The aim was a volume per atom of 26.200 Å³ for SiGeSn (P3m1), within 0.020 Å³, by varying the strain along [11-20] under uniaxial stress. Calculations used GFN1-xTB in tblite. Only -3, -2, -1 and 0 % are available as settings for the runs.

We started at -1 %. This gives 26.144 Å³.

It is known that stretching a crystal usually gives it more volume. The result so far was too low, so the next setting was 0 %. This gave 26.244 Å³.

No available setting reaches 26.200 Å³ within the tolerance. The two neighbouring settings -1 % and 0 % give results on either side of it. Of these, 0 % is closer, with 26.244 Å³. Linear interpolation places the target at about -0.4 %.